### Effect of biaxial strain in the (10-10) plane on the density of InCuO2 (R-3m)

At which biaxial strain in the (10-10) plane does the density of InCuO2 (R-3m) reach 6.324 g/cm³, within 0.010 g/cm³? Calculations with PET-MAD-S 1.6 in UPET 0.3.1 answer this. The data set covers -1.6, -0.8, 0, +0.8 and +1.6 % and no other settings.

The first run, at 0 %, gives 6.396 g/cm³.

The value so far is too high. Since stretching a crystal usually lowers its density, the next run uses +0.8 %. It gives 6.347 g/cm³.

The last step went the right way but not far enough. The next run is at +1.6 %, further on. It gives 6.298 g/cm³.

No available setting works. +0.8 % gives a result on one side of 6.324 g/cm³ and +1.6 % on the other. They are neighbours. Both miss the tolerance. The nearest result is 6.347 g/cm³, from +0.8 %. Interpolating between the two gives about +1.18 %.

The following table gives every run in order.

```
strain (%)  density (g/cm³)
0                     6.396
0.8                   6.347
1.6                   6.298
```